The question addressed here is what biaxial strain in the (111) plane gives AlAs (zinc blende) a mean nearest-neighbour distance of 2.447 Å, to within 0.002 Å. Each step is a calculation with r2SCAN, carried out in VASP 6.6.1. The available settings are limited to -1, -0.5, 0, +0.5 and +1 %.

The search begins at 0 %, which yields 2.458 Å. The value so far is too high. Since stretching a crystal usually moves its atoms apart, the next run used -1 %, which gave 2.442 Å. Drawing a straight line through the last two results puts the target near -0.69 %. At -0.5 %, the nearest setting available, the value is 2.450 Å. The search ends without a match. The target of 2.447 Å lies between the results for -1 % and -0.5 %, which are neighbours among the available settings, yet both are outside the tolerance. -0.5 % comes closest with 2.450 Å. Interpolating linearly gives roughly -0.69 %.

Each run mentioned above appears in the table that follows, listed in the order in which it was carried out.

```
strain (%),mean nearest-neighbour distance (Å)
0,2.458
-1,2.442
-0.5,2.450
```